Data on crystals that contain hydrogen: selection by band gap

Sought: a crystal among 12 crystals that contain hydrogen whose band gap is 3.6 eV, within 0.2 eV. The band gap is obtained with PBE+D3(BJ) in CP2K, for one candidate at a time.

The candidates are listed below together with their known mean atomic mass.

| candidate | structure | mean atomic mass (u) |
|---|---|---|
| LiH4C3N3O4 | P-1 | 10.2 |
| CsH | rock salt | 67.0 |
| AlHO2 | Pmn2_1 | 15.0 |
| LiHO | R3m | 8.0 |
| Ba2GaAuH8 | P4mm | 45.8 |
| Ba8Bi4H2O | I4/mmm | 130.2 |
| K3TeH | Pm-3m | 49.2 |
| SrGaSnH | P3m1 | 69.3 |
| K2MgH4 | I4/mmm | 15.2 |
| NaH4C3N3O4 | P-1 | 11.3 |
| Ba5Ge3H | I4/mcm | 100.6 |
| Ba8As4H2O | I4/mmm | 94.4 |

For crystals that contain hydrogen, earlier results indicate that the band gap mostly falls as the mean atomic mass rises. Candidates were therefore chosen on this basis.

The calculation for the first candidate, SrGaSnH, yields 0.4 eV. The last value lies below the target. Moving to a lower mean atomic mass, LiHO (8.0 u) is calculated, and 4.9 eV is obtained. A straight line through the last two results puts the target at a mean atomic mass of about 25.7 u. Of the remaining candidates, K2MgH4 comes closest with 15.2 u, and it gives 3.5 eV. The target of 3.6 eV is matched within the tolerance by this crystal, and the search was closed after three runs.